Which of 12 crystals that contain nitrogen reaches an effective hole mass of 0.40 mₑ, within 0.04 mₑ? To answer this, the effective hole mass is calculated with PBEsol in Quantum ESPRESSO 7.5, one candidate after another. For each of the candidates, the band gap is known from previous calculations, as summarised in the table that follows.

```
candidate          band gap (eV)
SiGe3Sn2N8 (C2/m)            0.9
Sc2AlInN4 (Pmmm)             0.8
ScAl4BN6 (P3m1)              2.4
Si4GePbN8 (I-4)              1.8
Sc3Ga2InN6 (P2/m)            1.2
Y3Al2InN6 (P31m)             1.2
SiGe5N8 (F-43m)              1.9
ScAlIn2N4 (P3m1)             1.0
Y2Sc5InN8 (C222)             0.4
Sc2Ga3BiN6 (P3m1)            0.6
Y2Sc4AlGaN8 (P1)             0.5
YScN2 (P-4m2)                1.7
```

Previous results for crystals that contain nitrogen suggest a common trend: where the band gap is larger, the effective hole mass is mostly larger as well, and the search draws on this.

The first crystal calculated is ScAl4BN6, which gives 1.08 mₑ.

The result lies above the target, so the next candidate should have a smaller band gap. This is YScN2, whose band gap is 1.7 eV, and it yields 1.25 mₑ.

With YScN2, the result moves away from the target rather than towards it, indicating that the band gap is not the whole story. The search continues with the remaining candidates. With the value too high, the next choice is Sc2Ga3BiN6, which has a smaller band gap of 0.6 eV and gives 0.48 mₑ.

A linear estimate from the two latest results gives a band gap of about 0.5 eV for the target, and Y2Sc4AlGaN8, which at 0.5 eV comes nearest among the remaining crystals, gives 0.51 mₑ.

The result for Y2Sc4AlGaN8 moved away from the target, contrary to the rule of thumb, which shows that the band gap is not all that counts. The search nevertheless continues. Because the value exceeds the target, Y2Sc5InN8 is tried next, since its band gap of 0.4 eV is smaller. It returns 0.37 mₑ.

This is accordingly the crystal that the search set out to find.